Using PBE in VASP, we look for the biaxial strain in the (001) plane that brings the volume per atom of TiPtSi (half-Heusler) to 16.783 Å³, with a tolerance of 0.020 Å³. The available settings are limited to -2.4, -1.6, -0.8 and 0 %.

Our first try is at 0 %, which gives 17.085 Å³. Our current value is too high, and stretching a crystal usually gives it more volume. The search therefore moves to −0.8 %, which gives 16.977 Å³.

A linear estimate from the last two runs points to about −2.24 %. The nearest setting we can use is −2.4 %, and it gives 16.769 Å³. The result falls within the tolerance, so the search is finished after three runs.